For Ni7PtSi8 (Cm), a lattice parameter c of 5.1897 Å is targeted, with a tolerance of 0.0020 Å. The pressure is varied, and each setting is calculated with MACE-MPA-0 in MACE 0.3.16. The calculations are available only at the following settings: 0, 2.5, 5 and 7.5 GPa.

The initial setting is 0 GPa. It gives 5.2202 Å. The value obtained so far was too high. It is known that pressure usually shortens the lattice parameters. The next run therefore used 5 GPa, on the side this points to. It gave 5.1997 Å. A linear estimate from the last two results points to about 7.4 GPa. The run at 7.5 GPa, the closest available setting, gives 5.1901 Å. The target was 5.1897 Å, and this result lies within the tolerance. The search therefore ends.